The task is to determine the shear strain between [010] and [001] that brings the mean nearest-neighbour distance of MnFeCo2Ni4 (Pmm2) to 2.4795 Å within 0.0020 Å. All runs use MEAM in LAMMPS. Only the settings 0, +1.5, +3 and +4.5 % can be run.

At 0 %, the first result is 2.5067 Å. First run at an extreme setting: value too high. Remaining settings are all on one side. Next run: +1.5 %, result 2.4972 Å.

By a linear estimate, the target lies at about +4.3 %. Running at the nearest available setting, +4.5 %, gives 2.4605 Å. A straight line through the last two runs reaches the target at about +2.9 %. The nearest available setting is +3 %, which gives 2.4791 Å. The target of 2.4795 Å is met within tolerance, and the search stops here.